Calculations at the rev-vdW-DF2 level in CP2K are used here to find, one by one, which of 10 point defects in crystals that contain nitrogen has a change in volume per atom of 4.3 %, within 0.5 %. Earlier calculations already provide distance to the site's neighbours for all candidates, summarised in this table.

```
candidate  crystal structure                                           defect  mean distance to neighbours (Å)
TaVN2                    P-6                                         11.1% Sb                             2.34
Sc2GaN3                P-3m1                       Zr-doped, cell of 24 atoms                             2.23
Lu3Sc2N5                R-3m                                            20% O                             2.38
HfTi2N3                 Immm                                          6.67% P                             2.36
YSc2AlN4                C2/m  12.5% Zr, +1% biaxial strain in the (100) plane                             2.27
TaNb3N4                P-6m2                        W-doped, cell of 32 atoms                             2.19
HfTi4CN4                 R3m                                           25% Se                             2.67
Al2Ga4PN5               P3m1                                             5% O                             2.03
Ta3NbN4                 Cmm2                                            25% S                             2.36
In3P2N                  P3m1                       Si-doped, cell of 24 atoms                             2.59
```

In earlier results for point defects in crystals that contain nitrogen, distance to the site's neighbours and change in volume per atom mostly rise together: a larger distance to the site's neighbours goes with a larger change in volume per atom. This guides the choice.

A first calculation on W-doped TaNb3N4 yields -0.4 %. The value lies below the target. A candidate with a larger distance to the site's neighbours is needed. HfTi2N3 with 6.67% P, at 2.36 Å, gives 4.0 %. The search is complete after two runs, since this crystal meets the target.